**The volume per atom of crystals that contain barium: locating a target value**

Exercise: which of 11 crystals that contain barium has a volume per atom of 21.234 Å³, within 1.000 Å³? The volume per atom is calculated with PBEsol in GPAW 26.7.0, one candidate at a time.

We start from the mean atomic mass, which is known for all candidates:

\begin{tabular}{lr}
\hline
candidate & mean atomic mass (u) \\
\hline
BaSc2SnO6 (R32) & 44.2 \\
Ba2CuAuAs2 (P-6m2) & 114.2 \\
BaAg2As2 (I4/mmm) & 100.6 \\
BaVS3 (P6\_3/mmc) & 56.9 \\
Ba2ZrSnS6 (P4/mmm) & 67.7 \\
Ba3N (P6\_3/mcm) & 106.5 \\
Ba2NbSbTe6 (P-3m1) & 125.5 \\
BaSrMgTeO6 (F-43m) & 47.3 \\
CsBa (C2/m) & 135.1 \\
BaCdPb2 (Amm2) & 166.0 \\
Ba2SrTi3O9 (Amm2) & 43.3 \\
\hline
\end{tabular}

Among crystals that contain barium, a higher mean atomic mass mostly goes with a larger volume per atom. This is known from earlier results, and it guides our choice.

1. First we calculate Ba2CuAuAs2. This gives 25.808 Å³.
2. Too high. We move to a lower mean atomic mass and choose Ba3N (106.5 u). This gives 42.949 Å³.
3. For Ba3N the value moved the wrong way. The rule of thumb fails here. The mean atomic mass alone does not decide the result. We continue. We are too high. A crystal with a lower mean atomic mass should help. BaVS3 has 56.9 u and gives 21.148 Å³.

This crystal is the one we were looking for.